Candidates are taken from 12 crystals that contain strontium and calculated one by one with VASP at the r2SCAN level, until one has a density of states near the Fermi level within 0.03 states/eV per atom of 0.20 states/eV per atom. Before the property calculations, each structure was relaxed with PBEsol. The candidates and their known mean atomic mass:

| candidate | structure | mean atomic mass (u) |
|---|---|---|
| SrCaRu2O6 | Imm2 | 42.58 |
| SrCu2Si2 | I4/mmm | 54.18 |
| SrInPb2O6 | Fm-3m | 71.28 |
| Sr2RuSnO6 | C2/m | 49.10 |
| Sr2VGaO6 | P4/mmm | 39.19 |
| Sr2NbRuO6 | C2/m | 46.52 |
| Ba2SrIrO6 | Fm-3m | 65.05 |
| Sr2MnBiO6 | Fm-3m | 53.52 |
| Sr2TiRuO6 | P4/mmm | 42.02 |
| Sr2HfRuO6 | C2/m | 55.08 |
| Sr2RuBiO6 | P4/mmm | 58.13 |
| Sr2CdPt2 | Immm | 135.56 |

Among crystals that contain strontium, a higher mean atomic mass has mostly gone with a higher density of states near the Fermi level in earlier results, and the search uses this.

The search starts with Sr2NbRuO6, which gives 0.30 states/eV per atom. Above target. A candidate with a lower mean atomic mass is taken: Sr2VGaO6, mean atomic mass = 39.19 u, giving 0.09 states/eV per atom. Linear estimate from the last two results: mean atomic mass ≈ 43.03 u. Nearest remaining candidate: SrCaRu2O6 (42.58 u), result 0.28 states/eV per atom. The value is too high. Sr2TiRuO6, whose mean atomic mass is lower at 42.02 u, is calculated next and gives 0.13 states/eV per atom. No untried candidate has a mean atomic mass in the interval from 42.02 u to 42.58 u, which is where the results so far and the search rule place the wanted crystal. The search therefore ended without finding it. The closest result was 0.13 states/eV per atom, obtained for Sr2TiRuO6.